# Screening crystals of two elements for a chosen longitudinal speed of sound

I searched 15 crystals of two elements for one with a longitudinal speed of sound of 3.0 km/s, allowing 0.2 km/s either way. The longitudinal speed of sound of each candidate came from a separate vdW-DF-C09 calculation in SIESTA 5.4.2. We already have the mean nearest-neighbour distance of each candidate from previous calculations. They are:

```
candidate	structure	mean nearest-neighbour distance (Å)
CdSb2	Pna2_1	2.785
MgAg	CsCl type	2.847
LaAu	CsCl type	3.189
WO3	Cmcm	1.823
ZnO	rock salt	2.127
PdSe2	Pa-3	2.542
LaCu	CsCl type	3.076
WO3	P4/nmm	1.839
LaZn	CsCl type	3.185
AlP	wurtzite	2.382
IrO2	Pa-3	1.993
WO3	ReO3 type	1.907
SiGe	zinc blende	2.422
SiSn	zinc blende	2.618
Mg3P2	P-3m1	2.602
```

A helpful pattern from earlier work on crystals of two elements is that those with a larger mean nearest-neighbour distance mostly have a lower longitudinal speed of sound. We can use that to decide which candidate to try.

Starting with PdSe2, the calculated longitudinal speed of sound is 4.1 km/s. This is more than the target, which points toward a larger mean nearest-neighbour distance. MgAg, with 2.847 Å, gives 4.5 km/s. This time the rule of thumb failed: MgAg ended up further from the target. Clearly there is more to it than the mean nearest-neighbour distance, but the search continues. A crystal with a larger mean nearest-neighbour distance was needed after this high value, and LaZn, at 3.185 Å, was calculated, giving 3.9 km/s. That is too high, so the next candidate should have a larger mean nearest-neighbour distance: LaAu, with a mean nearest-neighbour distance of 3.189 Å. It gives 3.1 km/s. This crystal is the answer, since its result is within the tolerance of the target.